Pressure and the mean nearest-neighbour distance of CoRuSi4 (P4/mmm)

For CoRuSi4 (P4/mmm), the pressure is varied until the mean nearest-neighbour distance lies within 0.003 Å of 2.261 Å. The mean nearest-neighbour distance at each setting is calculated with r2SCAN in the unnamed plane-wave code. Runs are available only at 0, 4, 8 and 16 GPa.

A first calculation at 0 GPa yields 2.316 Å. The current value is too high, and pressure usually brings the atoms closer together. This points to 4 GPa as the next setting. It gives 2.301 Å.

A linear estimate from the last two runs puts the target near 14.7 GPa. The closest setting available is 16 GPa, and it yields 2.263 Å. This meets the target of 2.261 Å within the allowed deviation. No further runs are needed.